Which biaxial strain in the (001) plane gives GaP (zinc blende) a minimum direct gap of 1.40 eV, within 0.02 eV? Runs with PBE in VASP settle the question. Calculations are available only at the following settings: -1.2, 0, +1.2 and +2.4 %.

The search begins at -1.2 %, with a result of 1.66 eV.

A value that is too high at an extreme setting leaves one direction open. The search moves to 0 %, which gives 1.59 eV.

A straight line through the two latest runs gives about +3.3 %. Rounded to the nearest setting, +2.4 %, the run yields 1.21 eV.

Drawing a straight line through the last two results puts the target near +1.2 %. At +1.2 %, the nearest setting, the value is 1.39 eV.

This is within the tolerance, which ends the search after four runs.